## Target birefringence for KTlBr2 (P-3m1): scan of biaxial strain in the (0001) plane

Calculations with PBEsol in VASP determine the biaxial strain in the (0001) plane that brings the birefringence of KTlBr2 (P-3m1) to -0.0158 within 0.0007. Of all settings, only -0.5, 0, +0.5 and +1 % can be used for runs.

At +1 %: -0.0291. The first run used the extreme setting, and its value was too low, so only settings on one side remain. Next is 0 %, giving -0.0211. The last two runs, joined by a straight line, put the target near −0.66 %. At −0.5 %, the closest setting available: -0.0158. The search is complete after three runs, as this result lies within tolerance.